**Longitudinal speed of sound screening across crystals that contain niobium**

Target: longitudinal speed of sound equal to 7.448 km/s within 0.100 km/s, among 10 crystals that contain niobium. Method PET-OMAD-S, code UPET 0.3.1, one candidate per run.

Earlier calculations give the following volumes per atom for the candidates:

| candidate | structure | volume per atom (Å³) |
|---|---|---|
| Ta3Nb4N7 | C2/m | 10.5 |
| HfNbWC3 | P3m1 | 11.1 |
| TaNb | P4/mmm | 17.6 |
| TaNb | CsCl type | 17.6 |
| TaNb4CN4 | Amm2 | 10.8 |
| NbSiC2 | P-4m2 | 12.2 |
| Hf2NbCN2 | P3m1 | 11.4 |
| ZrNbSiGe | Pmm2 | 17.2 |
| NbVSi | P3m1 | 15.6 |
| Nb3Al2W3 | R32 | 16.1 |

Among crystals that contain niobium, a larger volume per atom has mostly gone with a lower longitudinal speed of sound in earlier results, so the search uses that.

1. ZrNbSiGe first: 5.234 km/s.
2. That is below target. Next is NbSiC2, with a smaller volume per atom of 12.2 Å³. Result: 7.513 km/s.

This crystal meets the target within the tolerance. Total: two runs.